Calculations with PBE in VASP 6.6.1 were used to find the biaxial strain in the (100) plane that brings the in-plane stress of Al2Ga6P7N (Pm) to 1.54 GPa within 0.30 GPa. Calculations are available only at -1.6, -0.8, +0.8 and +1.6 %.

The initial calculation at -0.8 % yields -1.44 GPa. The result is too low. The side of the next step is fixed by the fact that more stretching needs more tensile stress, and the run at +0.8 % gave 1.37 GPa. The deviation from the target of 1.54 GPa is within the tolerance, and the search ends after two runs.